Calculations with r2SCAN, carried out in VASP, are used to find the biaxial strain in the (001) plane at which SiGe2 (I-4m2) has a maximum zone-centre phonon frequency without LO shift of 396.50 cm⁻¹, to within 0.80 cm⁻¹. At settings other than -1, 0, +1 and +2 %, no runs could be done.

Starting at 0 %, one obtains 408.05 cm⁻¹. Being too high, the result calls for a change of setting whose direction is not yet known. The run at +2 % gives 396.89 cm⁻¹. Since this value satisfies the tolerance, the search terminates after two runs.